## Band gap of TaAlO4 (C2/c) as a function of biaxial strain in the (001) plane

The aim is to find the biaxial strain in the (001) plane at which the band gap of TaAlO4 (C2/c) reaches 3.39 eV, within 0.01 eV. This is determined with PBEsol calculations in CP2K. Runs are available at 0, +0.75, +1.5 and +2.25 % and at no intermediate or further settings.

The first run, at 0 %, gives 3.26 eV. The first run used a setting at one end of the available range, and the result was too low. Only settings on one side are therefore left, and +0.75 % was run next. It gave 3.32 eV. A linear estimate based on the last two runs gives +1.63 %. This is rounded to the nearest available setting, +1.5 %, which gives 3.39 eV. This meets the target within the tolerance. The search stops here, with three runs made in total.